# Searching among crystals that contain gallium for a given band gap

We now seek, among 14 crystals that contain gallium, a crystal with a band gap of 6.052 eV, allowing 0.300 eV. The band gap is obtained with evGW0@r2SCAN in VASP 6.6.1 for one candidate after another. The crystal structures had been relaxed beforehand with another method, PBEsol. Before any calculation, we have the mean atomic mass of each candidate, as listed below.

| candidate | mean atomic mass (u) |
|---|---|
| GaAgSe2 (I-42d) | 83.88 |
| Na2GaH4ClO4 (P4/nmm) | 18.27 |
| Li3Al2GaO6 (C2/m) | 20.04 |
| NaGaSe2 (I-42d) | 62.66 |
| LiGaO2 (R-3m) | 27.17 |
| ZnAlGaO4 (Imma) | 32.30 |
| Li3AlGa2O6 (C2/m) | 23.60 |
| Al2GaInN4 (P3m1) | 36.82 |
| MgZnAl2Ga2O8 (Imm2) | 29.36 |
| MgAlGaO4 (Imma) | 26.43 |
| AlGaTl2Se4 (I-42m) | 102.67 |
| GaTlSe2 (I4/mcm) | 108.01 |
| NaGa2AgSe4 (I-4) | 73.27 |
| GaBN2 (P3m1) | 27.14 |

Earlier results for crystals that contain gallium show that those with a higher mean atomic mass mostly have a smaller band gap. This guides the choice of the next candidate.

The first candidate is NaGa2AgSe4, whose band gap comes out as 2.341 eV. Too low. Following the rule of thumb, we choose MgZnAl2Ga2O8, whose mean atomic mass of 29.36 u is lower, and find 6.279 eV. Its result lies within the tolerance of the target, so this is the crystal sought, found after two runs.